# Adjusting thickness of a film with (001) faces to reach a chosen work function in YP (rock salt)

This search looks for the thickness of a film with (001) faces at which YP (rock salt) reaches a work function of 4.383 eV, within 0.020 eV. I ran the calculations with LDA in the unnamed code. Calculations can be carried out at 8.4, 11.2, 14 and 16.8 Å and at no other setting.

Starting point: 8.4 Å, result 4.051 eV. Because the first result was too low at the extreme setting, only one side of the range is left to search. I took 14 Å next and obtained 4.342 eV. The last step went the right way but not far enough, so I ran 16.8 Å next. It gave 4.395 eV. The result lies within the tolerance of the target, so no further runs are needed.

For reference, I collect every run from this section below, in the order they were carried out.

```
thickness (Å)	work function (eV)
8.4	4.051
14	4.342
16.8	4.395
```